This entry seeks the biaxial strain in the (001) plane at which ZrHfO4 (P-4m2) has a maximum zone-centre phonon frequency without LO shift of 687 cm⁻¹. A deviation of 2 cm⁻¹ is accepted. The runs use PBE in VASP. Each run must use one of the settings -2.25, -1.5, -0.75 and 0 %.

A first calculation at 0 % yields 640 cm⁻¹. The opening run used the extreme setting at one end. Its value lay below the target. The remaining candidates all lie on one side of it. Of these, -0.75 % comes next. It yields 656 cm⁻¹. A linear estimate from the last two runs puts the target near -2.20 %. The run is made at -2.25 %, the closest setting. The result is 688 cm⁻¹. The result matches the target of 687 cm⁻¹ within the tolerance. The search stops after three runs.

The following table records each run described above, from first to last.

| strain (%) | max. phonon at Γ, no LO shift (cm⁻¹) |
|---|---|
| 0 | 640 |
| -0.75 | 656 |
| -2.25 | 688 |